Determination of the biaxial strain in the (001) plane at which ScN (rock salt) attains a specified density

The biaxial strain in the (001) plane at which the density of ScN (rock salt) reaches 3.99 g/cm³, within 0.01 g/cm³, is sought. It is determined by calculations with PBE in CP2K. No settings other than 0, +1.5, +3 and +4.5 % are available for runs.

The first run, at 0 %, gives 4.26 g/cm³. So far the value is too high. It is known that stretching a crystal usually lowers its density, and the search is therefore moved to +3 %, where 4.08 g/cm³ results.

A straight line through the last two runs reaches the target at about +4.5 %. The nearest available setting, +4.5 %, gives 3.99 g/cm³. With this result inside the tolerance, the search is complete after three runs.